# Crystals of space group P3m1 screened by mean nearest-neighbour distance

Which of 15 crystals of space group P3m1 has a mean nearest-neighbour distance of 2.554 Å, within 0.030 Å? We calculate the mean nearest-neighbour distance with PBE in the unnamed code, one candidate at a time.

For all candidates, the mean atomic mass is known in advance:

| candidate | mean atomic mass (u) |
|---|---|
| MgCdSe2 | 73.7 |
| CsAu3SbCl | 146.8 |
| Gd3Sc4InO12 | 47.9 |
| GaIn2Sb2P | 95.6 |
| MgZnCdTe3 | 97.5 |
| Al3Ga2BN6 | 26.3 |
| YGa2N3 | 45.1 |
| CoNiPt | 104.2 |
| YZr2V | 80.6 |
| Mg2Hg2TeSe3 | 101.8 |
| Al3As2P | 43.6 |
| Si6GeSn | 45.0 |
| V2Si3C5 | 24.6 |
| TaNbC | 95.3 |
| RuWN2 | 78.2 |

Earlier results for crystals of space group P3m1 show that those with a higher mean atomic mass mostly have a larger mean nearest-neighbour distance, and we use this to guide the choice. We start with Gd3Sc4InO12, which gives 2.209 Å. Since the result is below the target, the next candidate should have a higher mean atomic mass. We choose YZr2V (80.6 u), which gives 2.982 Å. From a straight line through the two most recent results, the target corresponds to a mean atomic mass of about 62.5 u. The closest remaining crystal is MgCdSe2 (73.7 u), with a result of 2.623 Å. After three runs, we stop the search without having found the crystal we were looking for. The rule we followed, together with the values obtained so far, places the wanted mean atomic mass between 47.9 u and 73.7 u. No candidate left on the list lies in that interval. The nearest value we obtained was 2.623 Å, for MgCdSe2.